The question is at which biaxial strain in the (001) plane the Drude plasma energy of TiCd (P4/nmm) reaches 3.81 eV, within 0.02 eV, and r2SCAN calculations in the unnamed code are used to find it. Runs are only possible at 0, +1, +2 and +3 %, so the answer has to come from one of those settings.

Starting at 0 %, the calculation yields 4.25 eV. The first run used the setting at the very end of the range, and its result was too high, so the search continued with the settings on the only side left, beginning with +1 %. It gave 4.17 eV.

The direction was right, but the step was too small. Going further, to +2 %, yields 3.99 eV. From a straight line through the last two runs, the target should be met at around +3.0 %. The closest setting is +3 %, and it gives 3.81 eV. That falls within the tolerance, so no further runs are needed.

To keep track of everything, I have put all the runs in one table, in the order they were done.

<table>
<tr><th>strain (%)</th><th>Drude plasma energy (eV)</th></tr>
<tr><td>0</td><td>4.25</td></tr>
<tr><td>1</td><td>4.17</td></tr>
<tr><td>2</td><td>3.99</td></tr>
<tr><td>3</td><td>3.81</td></tr>
</table>